## Search over biaxial strain in the (0001) plane for a set band gap in AlGaO3 (R3)

The aim is to find the biaxial strain in the (0001) plane at which the band gap of AlGaO3 (R3) reaches 3.97 eV, to within 0.03 eV. Calculations with PBE in GPAW are used for this. All structures were relaxed with PBEsol before these calculations. Calculations are restricted to 0, +1, +2 and +3 %, with no values in between.

First run: 3.32 eV at +3 %. The first run used a setting at one end of the available range, and its value was too low. Only settings on one side therefore remain, and the next is +1 %, which gives 3.77 eV. A straight line through the last two runs reaches the target at about +0.1 %. The nearest available setting is 0 %, which gives 3.98 eV. That is close enough to 3.97 eV, and the search finishes here.